### Choosing from films with (11-20) faces by ionisation energy

I looked for a crystal among 11 films with (11-20) faces with an ionisation energy of 5.829 eV within 0.050 eV, calculating one candidate at a time with MS2 in VASP 6.6.1. The crystal structures had been relaxed with PBE before these calculations.

Previous calculations provide the band gap for all candidates, as follows:

<table>
<tr><th>candidate</th><th>crystal structure</th><th>film</th><th>band gap (eV)</th></tr>
<tr><td>NaScTeS(11-20)</td><td>R3m</td><td>6.0 Å</td><td>1.27</td></tr>
<tr><td>GeTe(11-20)</td><td>R3m</td><td>12.7 Å</td><td>0.68</td></tr>
<tr><td>GeSnTeSe(11-20)</td><td>R3m</td><td>6.3 Å</td><td>0.53</td></tr>
<tr><td>InN(11-20)</td><td>wurtzite</td><td>7.1 Å</td><td>0.57</td></tr>
<tr><td>Mg4SiGe(11-20)</td><td>R-3m</td><td>9.0 Å</td><td>0.77</td></tr>
<tr><td>Mg3Se2S(11-20)</td><td>P3m1</td><td>8.3 Å</td><td>3.40</td></tr>
<tr><td>Al5As4P(11-20)</td><td>R3m</td><td>8.0 Å</td><td>1.52</td></tr>
<tr><td>Cd2TeSe(11-20)</td><td>P3m1</td><td>9.1 Å</td><td>1.72</td></tr>
<tr><td>AlBiO3(11-20)</td><td>R3c</td><td>10.8 Å</td><td>2.42</td></tr>
<tr><td>Cd5Se2S3(11-20)</td><td>R3m</td><td>8.5 Å</td><td>1.81</td></tr>
<tr><td>AlGa2As3(11-20)</td><td>P3m1</td><td>8.1 Å</td><td>1.30</td></tr>
</table>

Earlier results for films with (11-20) faces point to a rule that holds for most of them: a larger band gap goes with a higher ionisation energy. The candidates were picked on that basis. The first candidate is NaScTeS(11-20), with an ionisation energy of 4.782 eV. The value is too low, so a larger band gap is needed. AlBiO3(11-20), at 2.42 eV, gives 5.821 eV. This crystal is the one being sought, so the search ends after two runs.